Goal: one of 15 crystals of four elements with a mean nearest-neighbour distance of 2.573 Å, within 0.020 Å. Candidates are calculated singly with revPBE+D3 in SIESTA 5.4.2. For every candidate, the mean atomic mass is known in advance and given below.

```
candidate    structure  mean atomic mass (u)
Zn3Cd2Te4Se       Imm2                 101.0
MgHg2Te2Se        P3m1                 126.6
ZnBe2CdSe4          Cm                  64.0
Mg2Zn3Te4Se       Imm2                  83.4
Zn6Te2SeS3        P31m                  68.6
Sr2IBrCl2          R3m                  75.5
CsRbCd2F6        Fm-3m                  55.7
Zn3TeSeS          P3m1                  72.5
Mg3Cd4HgSe8         Pm                  84.7
MgCd2Te2Se        P3m1                  97.2
Mg6ZnCdO8         Cmmm                  28.2
Bi2Sb2Se3S3        R3m                  99.5
Mg6ZnCdS8         Cmmm                  36.3
MgZn2Te2Se        P3m1                  81.5
Zn3Be2Te4Se       Imm2                  80.4
```

In earlier results for crystals of four elements, the mean nearest-neighbour distance was mostly larger when the mean atomic mass was higher. This guides the search.

First I calculate Mg6ZnCdO8 and get 2.106 Å.

Since this falls short, the next candidate should have a higher mean atomic mass. I choose Zn3Be2Te4Se, at 80.4 u, and get 2.490 Å.

The straight line through the last two results crosses the target at a mean atomic mass near 91.7 u. The nearest candidate still open is MgCd2Te2Se, with 97.2 u, and its result is 2.702 Å.

Drawing a straight line through the last two points, I expect the target near a mean atomic mass of 87.0 u. I take Mg3Cd4HgSe8, at 84.7 u the nearest one left, and get 2.586 Å.

That matches the target of 2.573 Å within the tolerance, and I stop after four runs.